I look among 13 crystals of 5 elements for one with an effective electron mass of 0.488 mₑ, within 0.030 mₑ. Each candidate is calculated separately with r2SCAN in the unnamed plane-wave code.

Earlier calculations give the band gap for each candidate, as listed here.

| candidate | band gap (eV) |
|---|---|
| GaAg2BSe2S2 (C2) | 1.680 |
| ScTaVAlO8 (I-4) | 2.617 |
| CuAg2Se3C3N3 (Cm) | 2.027 |
| Al2Ga2GeSb2Te (C2) | 0.978 |
| AlGa10InAs2P10 (P1) | 0.808 |
| ScAlCu2SeS3 (P1) | 1.757 |
| CaMgAlAgS4 (I-4) | 2.698 |
| BaScAlB2O7 (R3) | 5.019 |
| MgAg2GeSe2S2 (Fmm2) | 0.827 |
| LuYSc8Ga2N12 (C2/m) | 0.542 |
| BaSrZrHfO6 (F-43m) | 4.021 |
| Ag10P2S8I3Cl (Cm) | 1.503 |
| MgAg2SnTe3S (Cc) | 0.386 |

Among crystals of 5 elements, earlier results show that a larger band gap mostly comes with a larger effective electron mass. So I use the band gap to decide which candidate to try. I start with GaAg2BSe2S2. The calculation gives 0.174 mₑ. I need a higher value, so I go to a crystal with a larger band gap. For CaMgAlAgS4, with 2.698 eV, I get 0.277 mₑ. A straight line through the last two results puts the target at a band gap of about 4.783 eV. Of the candidates left, BaScAlB2O7 comes nearest (5.019 eV), and it gives 0.589 mₑ. The last two results, joined by a straight line, point to a band gap of about 4.268 eV. I pick BaSrZrHfO6, the nearest remaining candidate with 4.021 eV, which gives 0.507 mₑ. That fits 0.488 mₑ within the tolerance, and the search ends after four runs.